At which biaxial strain in the (110) plane does the density of HfAl3 (I4/mmm) come to 6.32 g/cm³, within 0.02 g/cm³? Calculations with PBEsol in Quantum ESPRESSO 7.5 are used to answer this. Calculations are available only at the following settings: 0, +1, +2 and +3 %.

The search begins at 0 %, which gives 6.42 g/cm³. The next run uses +2 % and gives 6.21 g/cm³. This choice follows from the value so far being too high, since stretching a crystal usually lowers its density.

On a straight line through the two latest runs, the target falls at about +1.0 %. At +1 %, the nearest setting, the value is 6.32 g/cm³. As this falls within the tolerance, the search is complete.